Here I looked for the biaxial strain in the (001) plane that gives ZnIn2O4 (spinel) a minimum direct gap of 1.248 eV, allowing a deviation of 0.004 eV. All runs used BLYP+D3 in SIESTA 5.4.2. The crystal structures themselves had been relaxed beforehand with a different method, PBE. One thing to be aware of is that the setting cannot be varied freely. Runs are possible at -1, -0.5, 0, +0.5 and +1 % and at no other values.

At 0 %, the starting point, the result is 1.226 eV. Since the result falls short and one run says nothing about the direction, the next step is simply a test at +0.5 %. That gives 1.196 eV. Drawing a straight line through the last two results puts the target at roughly -0.37 %. The closest setting I could use is -0.5 %, and it gives 1.237 eV. A straight line through the last two runs reaches the target at about -0.77 %. The nearest setting available is -1 %, which gives 1.249 eV. This is close enough to the target of 1.248 eV, and the search ends after four runs.